We want to find the biaxial strain in the (0001) plane at which TiSiC2 (P6_3mc) has an effective electron mass of 0.441 mₑ, within 0.004 mₑ. The runs are done with PBE in Quantum ESPRESSO 7.5. Keep in mind that calculations are available only at -1.5, 0, +1.5 and +3 %, so the answer has to be one of these settings.

We start at −1.5 % and obtain 0.354 mₑ. A value that is too low at an extreme setting leaves only one direction open. Accordingly, +1.5 % was examined next, and it gave 0.404 mₑ. A linear estimate from the last two points puts the target near +3.7 %. We take the closest setting, +3 %, and obtain 0.439 mₑ. That is close enough to the target of 0.441 mₑ, and the search ends after three runs.